We search 13 crystals of three elements for a transverse speed of sound of 2.312 km/s, within 0.100 km/s. Each candidate is calculated in turn with PET-OMAD-S in UPET.

Earlier calculations provide the volume per atom for each candidate, as listed in the table.

\begin{tabular}{lr}
\hline
candidate & volume per atom (Å³) \\
\hline
HfV3C4 (Pm-3m) & 9.70 \\
Sc2GaAg (P4/mmm) & 18.84 \\
BaNbO3 (cubic perovskite) & 13.58 \\
Ni2SiGe3 (Pn-3m) & 14.62 \\
KMgP (P4/nmm) & 24.50 \\
Na4Br3F (Pm-3m) & 23.62 \\
ScTiN2 (P4/mmm) & 10.12 \\
AlGa2N3 (I-4m2) & 11.08 \\
Al2InNi3 (P-3m1) & 12.90 \\
Ge4SnPb3 (I-42m) & 30.89 \\
MgCdTe2 (P-4m2) & 33.78 \\
Si4GeSn (Imm2) & 22.54 \\
HfMoN (P3m1) & 13.36 \\
\hline
\end{tabular}

The choice follows a trend seen in earlier results for crystals of three elements. Those with a larger volume per atom mostly have a lower transverse speed of sound.

The first candidate is HfMoN. Its transverse speed of sound comes out at 2.775 km/s. The result is too high. We turn to a larger volume per atom and choose Ni2SiGe3 (14.62 Å³). It yields 2.250 km/s. This crystal meets the target of 2.312 km/s. No more candidates need testing.